**Screening crystals of space group Pm-3n for a target formation energy**

I ask which of 15 crystals of space group Pm-3n has a formation energy of −1.04 eV/atom, within 0.04 eV/atom, and calculate the formation energy for one candidate at a time with PBE in CP2K. Earlier calculations give the following values of mean nearest-neighbour distance for the candidates.

| candidate | mean nearest-neighbour distance (Å) |
|---|---|
| MgO | 2.01 |
| Cr3Ge | 2.36 |
| Nb3Sb | 2.73 |
| Ti3Pt | 2.60 |
| Ta3Sb | 2.73 |
| GaMo3 | 2.56 |
| SrPt3O4 | 2.16 |
| Nb3Si | 2.63 |
| Nb3Pb | 2.77 |
| TiMo3 | 2.60 |
| Nb3In | 2.74 |
| CaPt3O4 | 2.14 |
| Nb3Al | 2.67 |
| PtMo3 | 2.58 |
| AlMo3 | 2.56 |

For crystals of space group Pm-3n, earlier results show that a higher formation energy mostly comes with a larger mean nearest-neighbour distance. This guides my choice among the candidates.

Ta3Sb comes first and gives −0.05 eV/atom. Too high. I therefore pick Cr3Ge, whose mean nearest-neighbour distance is smaller at 2.36 Å, and obtain −0.05 eV/atom. That is too high, so I turn to a crystal with a smaller mean nearest-neighbour distance: CaPt3O4, whose mean nearest-neighbour distance is 2.14 Å. It gives −1.05 eV/atom. So this is the crystal the search was meant to find.